To find which of 13 tin-doped crystals reaches a substitution energy of 1.97 eV, to within 0.20 eV, the candidates go through PET-OMat-S calculations in UPET one at a time. The table shows the distance to the site's neighbours for every candidate, taken from earlier calculations.

| candidate | crystal structure | defect | mean distance to neighbours (Å) |
|---|---|---|---|
| Al2Ga5As6P | R3m | Sn-doped, cell of 42 atoms | 2.644 |
| Ga4In2As3P3 | P3m1 | Sn-doped, cell of 36 atoms | 2.614 |
| GaInSb2 | R3m | Sn-doped, cell of 28 atoms | 2.864 |
| Ti2NbAl9 | C2/m | Sn-doped, cell of 24 atoms | 2.897 |
| Na3AsS4 | I-43m | Sn-doped, cell of 32 atoms | 2.420 |
| SrAuAs | Cmcm | Sn-doped, +3% biaxial strain in the (10-10) plane, cell of 24 atoms | 2.701 |
| ZrHfAl4C5 | R3m | Sn-doped, cell of 33 atoms | 2.155 |
| SiO2 | P6_322 | Sn-doped, cell of 36 atoms | 1.936 |
| B3AsP2 | Imm2 | Sn-doped, cell of 30 atoms | 2.216 |
| NbN | WC type | Sn-doped, cell of 36 atoms | 2.391 |
| In3SbAs2 | P3m1 | Sn-doped, cell of 24 atoms | 2.817 |
| TaW3Si8 | Cmmm | Sn-doped, cell of 36 atoms | 2.733 |
| TiN | I4/mmm | Sn-doped, +2.25% biaxial strain in the (001) plane, cell of 32 atoms | 2.174 |

Within tin-doped crystals, earlier results link a larger distance to the site's neighbours to a lower substitution energy in most cases. That link steers the choice.

For Sn-doped SrAuAs, the first candidate, the result is 0.75 eV. Since the result is too low, the search turns to Sn-doped Na3AsS4, whose distance to the site's neighbours is smaller at 2.420 Å. Its result is 0.11 eV. Contrary to the rule of thumb, Sn-doped Na3AsS4 lands further from the target, a sign that distance to the site's neighbours alone does not decide the outcome. We go on. Since the result is too low, the search turns to Sn-doped ZrHfAl4C5, whose distance to the site's neighbours is smaller at 2.155 Å. Its result is 2.13 eV. This is the crystal the search was looking for, found after three runs.